Goal: an elastic constant C13 of 15.93 GPa, with a tolerance of 2.00 GPa. Candidates: 8 crystals of space group P4/nmm. Method: AM05 in SIESTA, one crystal per run.

Candidates and their volume per atom, from earlier calculations:

| candidate | volume per atom (Å³) |
|---|---|
| MoSiAs | 15.2 |
| SrGeN2 | 14.2 |
| CaClF | 17.1 |
| BaClF | 23.4 |
| SnClF | 19.5 |
| PbClF | 20.4 |
| NaMgBi | 29.0 |
| NaMgSb | 27.4 |

In earlier results on crystals of space group P4/nmm, volumes per atom and elastic constants C13 mostly move in opposite directions: a larger volume per atom, a lower elastic constant C13. That guides the choice. MoSiAs comes first, with an elastic constant C13 of 118.16 GPa. Above target, so NaMgBi is chosen for its larger volume per atom of 29.0 Å³. It yields 11.70 GPa. Joining the last two results by a straight line points to a volume per atom of roughly 28.5 Å³. NaMgSb lies nearest with 27.4 Å³ and yields 14.90 GPa. With this result, the crystal sought is identified.